At which pressure does Nb (bcc) reach a Grüneisen parameter of 1.66, within 0.01? PET-OMAD-S calculations in UPET answer this. Only the settings 0, 1.5, 3 and 6 GPa are available for runs.

First, at 0 GPa, the result is 1.61.

With the extreme setting the value is too low, which leaves settings on one side only. 3 GPa comes next and gives 1.70.

A linear estimate puts the target at about 1.7 GPa, so 1.5 GPa is next and gives 1.65.

This is within the tolerance of the target, so the search ends.